The shear modulus of crystals of space group P4/mmm and the search for a match

Which of 8 crystals of space group P4/mmm has a shear modulus of 60 GPa, within 5 GPa? We calculate the shear modulus for one candidate at a time, with vdW-DF-cx in SIESTA 5.4.2. Past calculations have worked out the formation energy for each of these crystals. The table below collects them.

```
candidate	formation energy (eV/atom)
VGa	-0.19
ZrTiGe2	-0.62
Li2SnPb	-0.32
Sc2AlGaN4	-1.57
Sc2AlInN4	-1.48
RbSr3AsSe2	-1.44
YPbPTe	-0.78
KLaSn2O6	-2.36
```

For crystals of space group P4/mmm, earlier results point one way. When the formation energy is higher, the shear modulus is mostly lower. That helps decide which candidate to try.

The first candidate is KLaSn2O6. Its shear modulus comes out at 84 GPa.

The result is above the target. We turn to a crystal with a higher formation energy: Sc2AlGaN4, at −1.57 eV/atom. Its result is 158 GPa.

Sc2AlGaN4 breaks the rule of thumb. Its result is further from the target. Other things besides the formation energy matter. The search continues. To bring the value down, we need a higher formation energy. VGa has −0.19 eV/atom and gives 60 GPa.

That matches the target of 60 GPa. The search ends here, after three runs.